### The formation energy of crystals of space group I-4m2 that contain selenium and the search for a target value

To find the crystal among 9 crystals of space group I-4m2 that contain selenium whose formation energy is −0.184 eV/atom, within 0.010 eV/atom, the candidates were calculated one by one with Quantum ESPRESSO 7.5 at the PBE level. The table below gives the mean nearest-neighbour distance for each candidate, taken from earlier calculations.

| candidate | mean nearest-neighbour distance (Å) |
|---|---|
| CdHg4Se5 | 2.705 |
| MgHg2Te2Se | 2.777 |
| GeBiSbSe4 | 2.840 |
| CdHg2Te2Se | 2.804 |
| Zn5Te3Se2 | 2.576 |
| Hg5Se3S2 | 2.651 |
| Cd5Se3S2 | 2.624 |
| Hg5Te3Se2 | 2.797 |
| Cd5Te3Se2 | 2.774 |

Earlier results for crystals of space group I-4m2 that contain selenium show that those with a larger mean nearest-neighbour distance mostly also have a higher formation energy, and this trend was used to guide the choice of candidates.

I started with Cd5Te3Se2, and its formation energy comes out as −0.504 eV/atom.

This is too low, so the next candidate should have a larger mean nearest-neighbour distance: CdHg2Te2Se, with a mean nearest-neighbour distance of 2.804 Å, which gives −0.255 eV/atom.

Because the last result is too low, GeBiSbSe4 was taken next, as its mean nearest-neighbour distance of 2.840 Å is larger, and the calculation gives −0.185 eV/atom.

That is within the tolerance, which identifies this crystal as the one being searched for.